Candidates: 11 crystals that contain zinc. The maximum zone-centre phonon frequency without LO shift of each is calculated in turn with PET-OMat-S+D3(BJ) in UPET 0.3.1 until one reaches 357 cm⁻¹ within 10 cm⁻¹. Known bulk moduli of the candidates, from earlier calculations, are as follows.

| candidate | bulk modulus (GPa) |
|---|---|
| ZnGeN2 (R3m) | 149 |
| MgZnSe2 (P3m1) | 55 |
| MgZn2Cd2Te5 (R3m) | 42 |
| Mg3Zn3Te5S (P3m1) | 46 |
| ZnCdTe2 (P3m1) | 43 |
| MgZnCl4 (C2/m) | 24 |
| ZnAlCuSe3 (Cm) | 68 |
| MgZn2SeS2 (P3m1) | 65 |
| MgZn4Se4S (R3m) | 61 |
| Zn3TeS2 (P3m1) | 62 |
| Zn2BeSeS2 (P3m1) | 75 |

The choice of candidate follows a trend seen in earlier results for crystals that contain zinc. There, a higher bulk modulus mostly comes with a higher maximum zone-centre phonon frequency without LO shift.

The first candidate is Zn3TeS2, with a maximum zone-centre phonon frequency without LO shift of 329 cm⁻¹. Since the value falls short of the target, ZnAlCuSe3 is chosen next for its higher bulk modulus of 68 GPa. Result: 384 cm⁻¹. Since the value exceeds the target, MgZn2SeS2 is chosen next for its lower bulk modulus of 65 GPa. Result: 361 cm⁻¹. This crystal is the one sought. The search is complete.